At which biaxial strain in the plane normal to [001] does CdTe (rock salt) reach a volume per atom of 26.77 Å³, to within 0.06 Å³? This is settled by PBEsol calculations run in the unnamed code. Runs can be done at -0.66, -0.26, 0 and +3.35 % only.

Starting point 0 % yields 27.01 Å³.

Current result is too high, and stretching a crystal usually gives it more volume. That points to -0.66 %, which comes out at 26.77 Å³. That is within tolerance, so the search stops here.